## Matching a required density within crystals of space group Pm-3m that contain palladium

The task is to find, among 13 crystals of space group Pm-3m that contain palladium, one whose density equals 3.21 g/cm³ within 0.30 g/cm³. Each candidate is calculated in turn with the unnamed code at the PBE level.

Known values of the mean atomic mass are given for all candidates in the following table.

```
candidate,mean atomic mass (u)
Sc3PdRu,68.47
Li3NiPd,37.19
Lu4Pd,161.26
Pd3PbC,107.69
Be4Pd,28.49
Pd,106.42
Be3PdCl3,34.26
TiPd3Ge,87.95
Zr3PdSe4,87.00
Pd3GeP,84.57
PdPt3Si,143.95
Na4Pd,39.68
Fe3PdC,57.19
```

In earlier results for crystals of space group Pm-3m that contain palladium, the mean atomic mass and the density mostly rise together: a higher mean atomic mass is accompanied by a higher density. The choice of candidates follows this trend.

The search is begun with Sc3PdRu, for which 4.81 g/cm³ is obtained. Too high a value calls for a lower mean atomic mass, and Li3NiPd, with 37.19 u, is calculated next, yielding 3.29 g/cm³. The crystal looked for is thus identified, its result matching the target of 3.21 g/cm³.